Finding the biaxial strain in the (10-10) plane that gives ZrBeSi (P6_3/mmc) a chosen volume per atom

At what biaxial strain in the (10-10) plane does the volume per atom of ZrBeSi (P6_3/mmc) reach 14.727 Å³, within 0.020 Å³? We answer this with calculations using CHGNet 0.3.0 in the chgnet package. Only the following settings are available for runs: -1.5, -0.75, 0, +0.75 and +1.5 %.

A first calculation at 0 % yields 14.833 Å³. The value so far is too high. Since stretching a crystal usually gives it more volume, the next setting should be -1.5 %. The run at -1.5 % gives 14.589 Å³. From a straight line through the last two points we estimate -0.65 %. The closest setting available is -0.75 %, giving 14.714 Å³. We have reached the target of 14.727 Å³ within the tolerance, which ends the search.